# Tuning the volume per atom of Co3Au3Sn2 (R3m) by pressure

Goal: find the pressure at which Co3Au3Sn2 (R3m) has a volume per atom of 16.3 Å³, within 0.1 Å³. We use LDA calculations in VASP. The data set covers 0, 2, 4 and 6 GPa and no other settings.

First run: at 2 GPa, 16.0 Å³.

So far the result is too low. We know that pressure lowers the volume per atom. This points to 0 GPa, which gives 16.3 Å³.

This is close enough to 16.3 Å³. The search is complete.